The thickness of a film with (100) faces giving an electron affinity of 4.641 eV ± 0.008 eV for MgGeO3 (C2/m) is sought. Runs are made with PBEsol in GPAW. No settings other than 5.3, 10.7, 16 and 21.3 Å can be run.

A first run at 21.3 Å gives 4.473 eV. With the first value too low and the first setting already at the edge of the range, all remaining candidates lie on one side. The run at 10.7 Å followed, giving 4.581 eV. Right direction, too short a step. A run further on, at 5.3 Å, gives 4.639 eV. This meets the target of 4.641 eV within the tolerance. No further runs were made.

The runs described above are tabulated below in order of execution.

| thickness (Å) | electron affinity (eV) |
|---|---|
| 21.3 | 4.473 |
| 10.7 | 4.581 |
| 5.3 | 4.639 |